# Strain along [001] under uniaxial stress as a means of setting the volume per atom of TlCu4Se3 (P4/mmm)

At which strain along [001] under uniaxial stress does the volume per atom of TlCu4Se3 (P4/mmm) attain 18.486 Å³, within a tolerance of 0.004 Å³? This question is addressed by PET-OMAD-S calculations in UPET. Runs could be performed exclusively at -3, -2, -1 and 0 %, and no intermediate settings were considered.

At 0 %, the first result is 18.550 Å³. The current value is too high. As stretching a crystal usually gives it more volume, the appropriate next setting is -2 %, for which the calculation returned 18.487 Å³. With this result inside the tolerance, the search is complete after two runs in total.